For SnC (P6_3mc), the strain along [0001] under uniaxial stress was sought at which the mean nearest-neighbour distance equalled 2.1830 Å to within 0.0010 Å. All runs used PET-OMat-S in UPET. The calculations could be set up at -1.6, -0.8, 0, +0.8 and +1.6 % and at no other settings.

The starting point was −0.8 %. The result was 2.1932 Å.

The last result was too high. The next setting, −1.6 %, was chosen on the side indicated by the fact that stretching a crystal usually moves its atoms apart. It gave 2.1835 Å.

The result met the target of 2.1830 Å within the tolerance, so no further runs were made.